## Reaching a target mean nearest-neighbour distance in Ba2TaBiO6 (P4/mmm) by varying the pressure

The task is to find the pressure that brings the mean nearest-neighbour distance of Ba2TaBiO6 (P4/mmm) to 2.250 Å, within 0.002 Å. Each run is a PET-OMat-S calculation in UPET. Runs are available only at 0, 2.5, 5 and 7.5 GPa.

The starting point is 2.5 GPa. There the value is 2.260 Å. At this point the value is too high. A known fact helps here: pressure usually brings the atoms closer together. It points the search toward 7.5 GPa. The value for 7.5 GPa is 2.239 Å. By a linear estimate, the target lies at about 4.9 GPa. The nearest setting available is 5 GPa, which yields 2.249 Å. The result is close enough to 2.250 Å. The search is complete after three runs.